Among 14 crystals that contain carbon, one is sought whose maximum atomic spin moment lies within 0.08 μB of 2.10 μB. Each candidate is calculated in turn with PBEsol in Quantum ESPRESSO 7.5. Structural relaxation preceded these calculations and was done with PBE. For each candidate, the density of states near the Fermi level is already available from previous calculations, as follows.

```
candidate,DOS within 0.2 eV of the Fermi level (states/eV per atom)
HfCrWC3 (P3m1),0.358
CrFeCN (P3m1),0.700
MnBC (P-6m2),0.309
FeBC (P6_3mc),0.420
La3V3Tl2C2 (P-4m2),0.825
Mn6Ga2CN (P4/mmm),0.759
HfCr2CN2 (P3m1),0.546
LaMn2Ge2C (P4/mmm),0.698
LiNi3C (Pm-3m),0.866
HfCrCN (P4/mmm),0.463
Mn2FeSnC (P4/mmm),0.901
Mn3GeC (Pm-3m),0.685
SrCoCO2 (P4/mmm),0.670
CoBC (P-6m2),1.033
```

Earlier work on crystals that contain carbon shows that a higher density of states near the Fermi level is mostly found together with a smaller maximum atomic spin moment, and this is used to direct the search.

1. The calculation of CrFeCN, as first candidate, yields 1.32 μB.
2. Too low. Moving to a lower density of states near the Fermi level, the search takes HfCrCN, whose density of states near the Fermi level is 0.463 states/eV per atom, and obtains 2.09 μB.

The value 2.09 μB for HfCrCN satisfies the target of 2.10 μB, which ends the search after two runs.